Determination of the pressure required for a target lattice parameter a in Mg2ZnCdO4 (P3m1)

The pressure at which the lattice parameter a of Mg2ZnCdO4 (P3m1) reaches 3.3051 Å, within 0.0030 Å, was determined from PET-MAD-S 1.6 calculations performed with UPET 0.3.1. Only the settings 0, 1.5, 3 and 6 GPa could be sampled in the calculations.

The search was started at 3 GPa, where 3.2909 Å was found.

The value obtained so far was too low. Since pressure usually shortens the lattice parameters, the search moved to 0 GPa, which gave 3.3188 Å.

Linear estimation from the last two runs gives approximately 1.5 GPa. The calculation was therefore performed at 1.5 GPa, the nearest setting available, and gave 3.3045 Å.

With this value, the target is reproduced within the tolerance, and the search was terminated.